**Choice of a crystal with a prescribed maximum gap near the Fermi level from arsenic-doped crystals**

Which of 10 arsenic-doped crystals comes to a maximum gap near the Fermi level of 3.43 eV, within 0.07 eV? Calculations with r2SCAN in VASP, made one candidate at a time, answer this. The table below lists the change in volume per atom of each candidate, taken from earlier calculations.

| candidate | crystal structure | defect | change in volume (%) |
|---|---|---|---|
| SiGe | wurtzite | As-doped, cell of 36 atoms | 0.101 |
| InP | zinc blende | As-doped, cell of 32 atoms | 0.115 |
| Pb4TeSe2S | Pmmm | As-doped, cell of 32 atoms | -0.239 |
| Li2O | antifluorite | As-doped, cell of 48 atoms | 6.889 |
| Si5Ge2SnC4 | R3 | As-doped, cell of 24 atoms | 0.001 |
| SrSe | rock salt | As-doped, cell of 32 atoms | 0.271 |
| Mg2TeSe | Pmn2_1 | As-doped, cell of 32 atoms | -1.352 |
| Ge4Te3Se | Cm | As-doped, cell of 24 atoms | -3.125 |
| PtP2 | Pa-3 | As-doped, cell of 48 atoms | 0.478 |
| ZnCu2SiTe4 | I-42m | As-doped, cell of 32 atoms | -1.791 |

For arsenic-doped crystals, earlier results indicate that the maximum gap near the Fermi level is mostly larger where the change in volume per atom is larger. I chose the candidates accordingly.

I began with As-doped InP, which gave 0.72 eV.

The value was too low. As-doped Li2O has a larger change in volume per atom (6.889 %) and gave 3.44 eV.

This crystal is the one that was sought, and the search ended after two runs.